At what share of F replaced by Cl does the volume per atom of LiF (rock salt) come to 8.30 Å³? A result within 0.40 Å³ is accepted, and each run is made with PBEsol in SIESTA. Calculations can be carried out at the following settings only: 0, 25, 50, 75 and 100 %.

First, the calculation is carried out at 75 %. The result is 14.76 Å³. This is too high, and from a single run the direction of the next step cannot be known. A second run is therefore made at 25 %, giving 10.64 Å³. As the previous step was correct in direction but short of the target, the next run is made at 0 %, giving 8.16 Å³. Since this lies within the tolerance, no further run is needed. Interpolation between the calculated points places exactly 8.30 Å³ at roughly 1.4 %.